It is to be determined which of 12 crystals of space group P-3m1 reaches a mean nearest-neighbour distance of 2.56 Å, with a tolerance of 0.03 Å. The calculations are run one candidate at a time in VASP, with SCAN. For each candidate, the mean atomic mass is known beforehand. These values are listed here.

| candidate | mean atomic mass (u) |
|---|---|
| K2PtC2 | 59 |
| CsAu3S2 | 131 |
| YAl2Si2 | 40 |
| CoNi2Si6 | 38 |
| Al3Pt2 | 94 |
| Na2PtF6 | 39 |
| LaTiAl2O6 | 34 |
| SiGe | 50 |
| Sr2Li2Mg2O5 | 29 |
| InCu2Ag | 87 |
| Ni2PtSi6 | 53 |
| Ta4W5 | 183 |

Among crystals of space group P-3m1, a higher mean atomic mass has mostly been found together with a larger mean nearest-neighbour distance in earlier results. The choice of the next candidate was guided by this.

The first candidate is Na2PtF6, for which 2.06 Å is obtained. Since the value is too low, a higher mean atomic mass is looked for. CsAu3S2 (131 u) is chosen and gives 2.55 Å. The target of 2.56 Å is met within the tolerance, so this crystal is the one that was looked for.